Setting the minimum direct gap of MgO (rock salt) by adjustment of thickness of a film with (001) faces

Calculations with HSE06@PBE in GPAW are used to find the thickness of a film with (001) faces that brings the minimum direct gap of MgO (rock salt) to 4.975 eV within 0.010 eV. Structural relaxation was carried out in advance with LDA, not with the method used for the values reported here. Calculations are available only at the following settings: 4.2, 6.2, 8.3 and 10.4 Å.

The starting point is 8.3 Å. The result there is 5.198 eV. The result lies above the target. To establish the direction, a second run is carried out at 6.2 Å, which yields 5.111 eV. The direction was correct but the step too short. Continuing to 4.2 Å gives 4.976 eV. The result is close enough to the target, and the search stops after three runs.